Which of 15 crystals of space group P3m1 that contain palladium has a longitudinal speed of sound of 4.879 km/s, within 0.030 km/s? We calculated the longitudinal speed of sound with EAM in LAMMPS 22 Jul 2025, one candidate at a time.

Earlier calculations provide the volume per atom for all candidates. The table lists them.

```
candidate  volume per atom (Å³)
Co3Ni2Pd                  11.84
NiPdPt                    13.57
CoNi2Pd                   12.17
Co2Ni3Pd                  11.80
CoNiPd2                   13.17
Fe3NiPdPt                 12.11
NiPd                      13.18
Fe2Co5Pd3                 12.50
Fe2PdPt                   13.12
Co3PdPt2                  13.18
CoNiPd                    12.55
CoPdPt                    13.63
Co3Ni2Pd5                 13.17
Fe2NiPd                   12.51
FeCoPd                    12.70
```

We guided the choice by a trend seen in earlier results for crystals of space group P3m1 that contain palladium. Those with a larger volume per atom mostly show a lower longitudinal speed of sound.

1. We began with Co2Ni3Pd, which gives 5.217 km/s.
2. The result exceeds the target. CoNiPd, with its larger volume per atom of 12.55 Å³, gives 4.873 km/s.

It is therefore the crystal we were looking for. The search took two runs.